## A target static permittivity among crystals of space group R3m that contain sulfur

Which of 9 crystals of space group R3m that contain sulfur has a static permittivity of 9.23, within 0.10? We calculate the static permittivity candidate by candidate with r2SCAN in the unnamed plane-wave code.

Earlier calculations give the minimum direct gap for every candidate, as the following table shows.

```
candidate   minimum direct gap (eV)
AgCSN                          3.01
Mg4CdSe2S3                     2.70
Zn3Be2SeS4                     2.69
LiCSN                          5.34
Be4CdSe2S3                     2.58
ZnBe3SeS3                      3.31
ZnBeS2                         3.86
Zn2SeS                         2.06
Zn3CdSe2S2                     1.79
```

Among crystals of space group R3m that contain sulfur, a larger minimum direct gap has mostly gone together with a lower static permittivity in earlier results, and the search makes use of this.

We begin with ZnBeS2 and find 8.01.

Too low. Next comes AgCSN, with a smaller minimum direct gap of 3.01 eV. We obtain 6.26.

The rule of thumb fails for AgCSN, so more than the minimum direct gap matters here. We go on with the search. Since the result is too low, we go to a smaller minimum direct gap: Zn2SeS, at 2.06 eV, gives 8.98.

From a linear estimate through the last two points, the target lies at a minimum direct gap of about 1.97 eV. Zn3CdSe2S2, at 1.79 eV, comes closest and returns 9.29.

The result lies within the tolerance. We take this crystal as the answer and end the search.